**Screening crystals that contain oxygen for a target band gap**

Which of 8 crystals that contain oxygen reaches a band gap of 3.7 eV, within 0.2 eV? Candidates are calculated one after another with PBE+D3 in GPAW. All structures had been relaxed with r2SCAN before these calculations. Mean atomic mass is already known for each candidate:

| candidate | structure | mean atomic mass (u) |
|---|---|---|
| SnSiO4 | Pmma | 35.13 |
| SiO2 | P6_222 | 20.03 |
| NaCuO2 | Cmc2_1 | 29.63 |
| AlCuO2 | P6_3/mmc | 30.63 |
| BaSrPb2O6 | P4/mmm | 73.53 |
| Mg2SiGeO6 | Cc | 24.53 |
| CaSiO3 | R-3c | 23.23 |
| SiO2 | P3_221 | 20.03 |

Earlier results for crystals that contain oxygen show that those with a higher mean atomic mass mostly have a smaller band gap. This guides the choice of the next candidate.

The first candidate is SnSiO4, with a band gap of 2.4 eV. The value is too low. Mg2SiGeO6, whose mean atomic mass is lower at 24.53 u, gives 3.7 eV. The result lies within the tolerance, so the search stops at this crystal.